Among 16 crystals of space group Fmm2, we look for one with a minimum direct gap of 1.839 eV, to within 0.200 eV. Calculations use r2SCAN in VASP 6.6.1, one candidate per run.

Earlier calculations give the following values of formation energy for the candidates:

```
candidate     formation energy (eV/atom)
Cs2PtCl3F3                        -1.922
Ga2In2Te3Se                       -0.295
ZnCu2GeSe2S2                      -0.496
Li2ZnGeSe2S2                      -0.962
Ba3Ti2O7                          -3.367
Cs2Pb2Br5Cl                       -1.646
ZnAg2GeSe2S2                      -0.409
Lu3GeN3O2                         -2.056
In4TeSe2S                         -0.509
ZrSi3O8                           -3.121
In4TeSeS2                         -0.504
Sc7AlN8                           -1.982
Si3SnO8                           -2.600
Mg2Pb2Te3Se                       -0.700
Si3CO8                            -2.420
Na2HgSnTe2S2                      -0.633
```

Among crystals of space group Fmm2, a higher formation energy has mostly gone with a smaller minimum direct gap in earlier results, and this guides which candidate we try.

We start with Lu3GeN3O2. Its minimum direct gap comes out as 3.099 eV.

That result is too high, so a crystal with a higher formation energy comes next: Cs2Pb2Br5Cl, whose formation energy is -1.646 eV/atom. It gives 2.223 eV.

The value is above the target. A higher formation energy is therefore sought, and Li2ZnGeSe2S2 (-0.962 eV/atom) is calculated next, giving 1.714 eV.

This is the crystal we were looking for, so the search ends here.